At which biaxial strain in the (0001) plane does the density of GaInSb2 (R3m) reach 5.653 g/cm³, within 0.010 g/cm³? This section answers the question with PBEsol calculations in VASP. Calculations are available only at -1.5, -0.75, 0, +0.75 and +1.5 %.

At 0 %, the starting point, the value is 5.624 g/cm³. It is known that stretching a crystal usually lowers its density. Given a result that is too low, the search continued with -0.75 %, which gave 5.685 g/cm³. The neighbouring settings -0.75 % and 0 % give results on either side of 5.653 g/cm³, both outside the tolerance. No setting in the search satisfies it. The best available is 0 %, with 5.624 g/cm³, while a linear estimate puts the target at about -0.36 %.